## Finding a crystal with a wanted formation energy among crystals that contain tungsten

The task is to find which of 11 crystals that contain tungsten comes to a formation energy of −0.1852 eV/atom, allowing 0.0300 eV/atom. The candidates are calculated with PBE+D3(BJ) in VASP, one at a time. From previous calculations, the volume per atom is known for all of the candidates. These values are collected in the table.

```
candidate  structure  volume per atom (Å³)
WMoTeS3        P-6m2                 18.87
TiW2MoS8        Pmm2                 17.50
W4SeS7            Cm                 17.73
WMoSe4          C2/m                 19.81
VWTe2SeS        P3m1                 20.91
TaNbW2S8          P1                 17.83
HfWMo2Te8         Pm                 24.84
TaWTe4            Cm                 24.83
NbW3Se3S5         Cm                 18.45
W3MoTeS7          Cm                 18.37
NbWMo2O8          P1                 11.64
```

The choice of candidates was guided by a trend seen in earlier results for crystals that contain tungsten: those with a larger volume per atom mostly have a higher formation energy.

The first calculation is for W4SeS7 and gives −0.8961 eV/atom. The value is too low. The next choice is therefore TaWTe4, which has a larger volume per atom of 24.83 Å³, and its result is −0.1883 eV/atom. This result is close enough to the target of −0.1852 eV/atom, so the search ends with this crystal after two runs.